**Which of the crystals of space group I-4 that contain oxygen has the desired band gap**

The aim of this search is to find which of 8 crystals of space group I-4 that contain oxygen has a band gap of 3.04 eV, within 0.02 eV. The band gap is calculated with r2SCAN+D3(BJ)-ATM in the unnamed code for one candidate at a time. The formation energy of each candidate, known from earlier calculations, is listed in the table below.

```
candidate   formation energy (eV/atom)
Zr2HfTiO8                       -3.661
YScV2O8                         -3.209
ZrHfTiGeO8                      -3.124
YV2GaO8                         -2.678
YV2InO8                         -2.769
HfTiGe2O8                       -2.665
LuYV2O8                         -3.275
YV2AlO8                         -2.885
```

Earlier results for crystals of space group I-4 that contain oxygen indicate that a higher formation energy mostly goes together with a smaller band gap. The choice of candidates was based on this.

The search begins with YV2InO8, for which the calculation gives 2.50 eV. With the result too low, ZrHfTiGeO8 is chosen next for its lower formation energy of -3.124 eV/atom. It gives 2.60 eV. The value falls short of the target, and the search therefore moves to a lower formation energy. For LuYV2O8, with a formation energy of -3.275 eV/atom, the result is 3.06 eV. This crystal therefore meets the target of 3.04 eV, and no further candidates need to be examined.